Task: find which of 10 crystals that contain aluminium has a formation energy of 0.247 eV/atom, within 0.050 eV/atom. Formation energy is calculated one candidate at a time with PBE in SIESTA.

The candidates and their volumes per atom, from earlier calculations:

```
candidate          volume per atom (Å³)
Al3CoNiPt (P4mm)                  12.83
AlAu5 (R32)                       17.67
Al6Cu5Pt (Pmmm)                   13.75
MgAl (WC type)                    19.51
YAl3N4 (Pm-3m)                    10.62
AlIn2AsP2 (I-4m2)                 25.61
Sc2AlInN4 (R-3m)                  11.23
AlBSb2 (P-4m2)                    24.26
AlNi (Amm2)                       12.45
AlIn5N6 (Cm)                      15.41
```

In earlier results for crystals that contain aluminium, the volume per atom and the formation energy mostly rise together. A candidate with a larger volume per atom is therefore expected to have a higher formation energy. Candidate one, AlNi, yields -0.474 eV/atom. The value is too low. MgAl, whose volume per atom is larger at 19.51 Å³, gives 0.028 eV/atom. From a straight line through the last two points, the target lies at a volume per atom of roughly 22.59 Å³. AlBSb2, with 24.26 Å³, comes closest and gives 0.260 eV/atom. The result lies within the tolerance, so the search stops at this crystal.